Calculations with LDA in GPAW are used to find the biaxial strain in its plane at which the mean nearest-neighbour distance of HgPbSe2 (single layer) comes to 2.6547 Å, within 0.0010 Å. The choice is limited to -1.5, -0.75, 0, +0.75 and +1.5 %, since these are the only settings at which runs can be made.

The result of the first run, at 0 %, is 2.6675 Å. It is known that stretching a crystal usually moves its atoms apart. As the value obtained so far is too high, the search moves to −0.75 %, and the result there is 2.6612 Å.

A straight line through the last two runs reaches the target at about −1.52 %. The nearest available setting is −1.5 %, which gives 2.6553 Å. This meets the target of 2.6547 Å within the tolerance, and no further runs are needed.